At which biaxial strain in the (001) plane does the static permittivity of ZrGeO4 (I4_1/a) reach 21.29, within 0.10? Calculations with PBEsol in the unnamed plane-wave code answer this. The calculations can be done at 0, +1.5, +3 and +4.5 % only.

The first run, at +1.5 %, gives 19.41. This lies below the target. To learn which way to go, a second run follows at +4.5 %. It yields 21.31.

The result lies within the tolerance. No further runs are needed. An interpolation between the runs gives about +4.47 % for exactly 21.29.